## Search over pressure for a given density in Al4NiRhMo2 (R-3m)

At which pressure does the density of Al4NiRhMo2 (R-3m) reach 7.123 g/cm³, within 0.030 g/cm³? This is answered with PBE calculations in GPAW. The accessible settings are limited to 0, 4, 8 and 12 GPa, and no intermediate values can be run.

The search starts at 8 GPa, which gives 7.067 g/cm³.

It is known that pressure raises the density. With the current value too low, the search moves to 12 GPa, and the run returns 7.206 g/cm³. None of the available settings gives a result within the tolerance. The target of 7.123 g/cm³ falls between the results of the neighbouring settings 8 GPa and 12 GPa. 8 GPa is the closer of the two, with 7.067 g/cm³, and a straight line between both results meets the target at about 9.6 GPa.